This section searches 15 crystals of space group I-42m for a band gap of 3.0 eV, within 0.2 eV. Each candidate is calculated in turn with HSE06@PBE in GPAW. Before these calculations, all structures were relaxed with PBE. The mean atomic mass is known for all candidates. The table lists it.

| candidate | mean atomic mass (u) |
|---|---|
| KLaSn2O6 | 51.1 |
| NaLaPb2O6 | 67.2 |
| Al2GaInN4 | 36.8 |
| LuYAl2O6 | 41.4 |
| AgIO4 | 49.8 |
| LaAl2BiO6 | 49.8 |
| LaYAl2O6 | 37.8 |
| YAl2BiO6 | 44.8 |
| ZnIn2Se4 | 87.3 |
| InTl2SbS4 | 96.7 |
| LiLaSn2O6 | 47.9 |
| NaLaHf2O6 | 61.5 |
| SrSn2PbO6 | 62.8 |
| Na3NbO8 | 24.2 |
| ZnBe3O4 | 19.6 |

Within crystals of space group I-42m, the band gap is mostly smaller where the mean atomic mass is higher. This rule from earlier results directs the search.

The first candidate is InTl2SbS4. Its band gap comes out as 1.6 eV. Too low a value calls for a lower mean atomic mass. The next candidate is ZnIn2Se4, at 87.3 u. The result is 1.6 eV. This result is too low. A crystal with a lower mean atomic mass is therefore next. This is NaLaPb2O6, with a mean atomic mass of 67.2 u. It gives 0.6 eV. The result for NaLaPb2O6 departs from the expected trend. The mean atomic mass does not account for everything. Further candidates follow. To raise the result, LaYAl2O6 is tried, with a lower mean atomic mass of 37.8 u. It gives 5.4 eV. A straight line through the last two results puts the target at a mean atomic mass of about 52.5 u. Among the remaining candidates, KLaSn2O6 comes nearest, at 51.1 u. It gives 2.9 eV. This value is close enough to the target. No further crystal is checked.